**Finding the share of S replaced by Te at which GaCuS2 (I-42d) reaches a wanted mean nearest-neighbour distance**

Using UPET 0.3.1 with PET-MAD-S 1.6, we search for the share of S replaced by Te at which the mean nearest-neighbour distance of GaCuS2 (I-42d) equals 2.34 Å, allowing 0.01 Å. Runs can be performed at 0, 25, 50, 75 and 100 %, but not at any intermediate setting.

At 50 %, the first result is 2.37 Å. That is above the target. A second run, at 75 %, gives 2.41 Å and shows the direction.

Fitting a straight line to the last two runs gives about 31 %. Running at 25 %, the nearest setting, yields 2.34 Å. The result falls within the tolerance, and no further runs are needed.